The aim is to determine the share of In replaced by Ga for which In3Se2S (single layer) attains a film height of 5.142 Å, within a tolerance of 0.030 Å. The calculations are carried out in SevenNet 0.13.0 with SevenNet-l3i5. Calculations are available only at the following settings: 0, 33.3, 50, 83.3 and 100 %.

At 33.3 %, the initial calculation yields 5.310 Å. The value is too high, and one run alone does not indicate how the setting should change. A second calculation at 50 % yields 5.219 Å. The last step moved the value in the right direction but not far enough, so the next run is made further on, at 100 %. It gives 4.925 Å. Between 50 % and 100 % the value passes through the target, so a run at 83.3 % is made in that interval. It returns 5.137 Å. At 83.3 % the result, 5.137 Å, lies within the tolerance of the target, and the search ends after four runs.